Goal: find the pressure that gives CaO (rock salt) a minimum direct gap of 6.796 eV, to within 0.008 eV. Each run is a PBE0 calculation in PySCF. The relaxed structures come from PBEsol. The available settings are 0, 5, 10, 15 and 20 GPa. No other settings can be run.

The first run, at 0 GPa, gives 6.915 eV.
The first run used an end setting and gave a value that was too high. Only settings on one side remain. The next is 10 GPa, which gives 6.842 eV.
A linear estimate from the last two runs points to about 16.3 GPa. We run the nearest setting, 15 GPa, and get 6.798 eV.
The result meets the tolerance. We stop here.